Calculations with PBEsol, run in VASP, were used to find the share of Ni replaced by Pt that brings the density of FeNi3 (Cu3Au type) to 13.148 g/cm³, allowing a deviation of 0.500 g/cm³. For this question the available runs cover 0, 33.3, 66.7, 83.3 and 100 % only.

The first run, at 100 %, gives 18.558 g/cm³. Too high at the extreme setting, so the next run moves inward. At 83.3 % the result is 17.220 g/cm³. Taking a straight line through the previous two runs, the target falls at about 32 %, and the closest setting that can be used, 33.3 %, produces 12.805 g/cm³. The value is close enough to the target of 13.148 g/cm³, which ends the search after three runs.